# A crystal with the wanted electron affinity among films that contain magnesium

Which of these 10 films that contain magnesium has an electron affinity of 1.5 eV, within 0.1 eV? The electron affinity is calculated with r2SCAN in GPAW 26.7.0, one candidate at a time. The band gap of every candidate is already known from earlier calculations:

| candidate | crystal structure | film | band gap (eV) |
|---|---|---|---|
| MgHf2O5(001) | Cmcm | 10.4 Å | 4.185 |
| MgCdHgTe3(010) | Imm2 | 9.2 Å | 1.703 |
| Sr2MgWO6(100) | I4/m | 11.0 Å | 2.168 |
| MgHg2Te3(100) | I-4m2 | 9.2 Å | 1.365 |
| MgSe(110) | zinc blende | 12.6 Å | 3.392 |
| MgC2(001) | I4/mmm | 14.1 Å | 2.468 |
| MgTiO3(001) | C2/m | 6.4 Å | 3.536 |
| MgH2(001) | rutile | 4.5 Å | 3.703 |
| MgPbTeSe(11-20) | R3m | 6.4 Å | 0.976 |
| MgHgSe2(11-20) | R3m | 6.4 Å | 1.815 |

The choice is guided by earlier results for films that contain magnesium, where the electron affinity is mostly smaller when the band gap is larger.

Starting with MgCdHgTe3(010), we get 3.9 eV. That is too high, so next comes a crystal with a larger band gap: MgHf2O5(001), at 4.185 eV. It gives 1.5 eV. MgHf2O5(001) meets the target with 1.5 eV, after two runs.